Target: a density of 7.743 g/cm³ for CrMoN2 (Pmm2), within 0.020 g/cm³. The setting varied is biaxial strain in the (001) plane, and the density is calculated with PBE using Quantum ESPRESSO. Only the following settings can be checked: -1, 0, +1 and +2 %.

Starting at 0 % yields 7.961 g/cm³. The value so far is too high. Since stretching a crystal usually lowers its density, the next run moves to +1 %, which gives 7.849 g/cm³. From the last two points, a linear estimate places the target at about +1.9 %. The run at +2 %, the closest setting, returns 7.737 g/cm³. That is within tolerance of the target, so the search stops here.

Below is the complete list of runs, kept in the order they were performed.

| strain (%) | density (g/cm³) |
|---|---|
| 0 | 7.961 |
| 1 | 7.849 |
| 2 | 7.737 |